**A crystal with a chosen maximum zone-centre phonon frequency without LO shift from among crystals of space group Imm2**

This search covers 10 crystals of space group Imm2 and targets a maximum zone-centre phonon frequency without LO shift of 179.3 cm⁻¹ within 10.0 cm⁻¹. The maximum zone-centre phonon frequency without LO shift is calculated for each candidate in turn, with LDA in CP2K. We start from the bulk modulus of the candidates, as found in earlier calculations.

| candidate | bulk modulus (GPa) |
|---|---|
| Ga2InSbAs2 | 61 |
| In3AsP2 | 67 |
| Si2Ge3Sn | 75 |
| ZnCd2Te3 | 48 |
| In4BAsP4 | 77 |
| Al4GaP5 | 89 |
| Al3Sb2As | 61 |
| AlGa2SbAs2 | 67 |
| Al3P2N | 111 |
| Si5Ge | 93 |

Since earlier results for crystals of space group Imm2 mostly pair a higher bulk modulus with a higher maximum zone-centre phonon frequency without LO shift, we choose candidates accordingly.

Starting with Si2Ge3Sn, we obtain a maximum zone-centre phonon frequency without LO shift of 406.0 cm⁻¹. To bring the value down, the search moves to a lower bulk modulus and takes ZnCd2Te3 (48 GPa), which gives 185.4 cm⁻¹. With this result the crystal meets the target of 179.3 cm⁻¹, and we stop after two runs.